This part looks for a crystal among 10 crystals of four elements whose c-axis lattice thermal conductivity at 300 K is 4.27 W/(m K), with a tolerance of 0.60 W/(m K). Candidates are calculated one after the other with PET-OMAD-S, using UPET 0.3.1.

The table below lists the transverse speed of sound of each candidate, taken from earlier calculations.

| candidate | structure | transverse speed of sound (km/s) |
|---|---|---|
| Mg2Zn2CdSe5 | I-4m2 | 2.00 |
| CdAg2SiSe4 | I-42m | 1.65 |
| Mg2Zn2CdTe5 | I-4m2 | 1.78 |
| Mg3ZnGe2O8 | R-3m | 4.38 |
| AlGa2InAs4 | P-4m2 | 2.52 |
| Mg2GaIn3O8 | R-3m | 3.16 |
| Ga2In4As3P3 | P3m1 | 2.41 |
| Mg2BeCd2Te5 | R3m | 1.68 |
| CdAg2GeSe4 | I-42m | 1.58 |
| Sc2AlIn2N5 | R-3m | 4.26 |

Previous results for crystals of four elements indicate that the c-axis lattice thermal conductivity at 300 K is mostly higher where the transverse speed of sound is higher. This relation guided the search.

Ga2In4As3P3 is calculated first, with a result of 10.60 W/(m K). The result lies above the target, so CdAg2GeSe4 is tried next, as its transverse speed of sound is lower (1.58 km/s). It gives 0.62 W/(m K). A linear estimate points to a transverse speed of sound of about 1.88 km/s. Among the remaining crystals, Mg2Zn2CdTe5 is closest (1.78 km/s). For it, 3.86 W/(m K) is found. With this value inside the tolerance, this crystal is the one that was looked for.